### A search over the thickness of a hydrogen-capped film with (10-10) faces for a target ionisation energy of SiC (wurtzite)

For SiC (wurtzite), I determine with HSE06@PBE calculations in GPAW 26.7.0 the thickness of a hydrogen-capped film with (10-10) faces at which the ionisation energy comes to 5.57 eV within 0.01 eV. For the crystal structures, I relied on a prior relaxation performed with PBEsol. Calculations were feasible at 5.3, 8, 10.7 and 13.3 Å and at no other setting.

I begin at 5.3 Å, where I find 5.70 eV. My first result, obtained at one limit of the settings, exceeded the target. With only one direction left to explore, I ran 8 Å next and obtained 5.61 eV. Moving on in the same direction to 13.3 Å, since the last step fell short, I find 5.55 eV. With the target bracketed by 8 Å and 13.3 Å, I try 10.7 Å, which lies between the two, and find 5.57 eV. This is close enough to 5.57 eV to meet the tolerance, and I stopped there.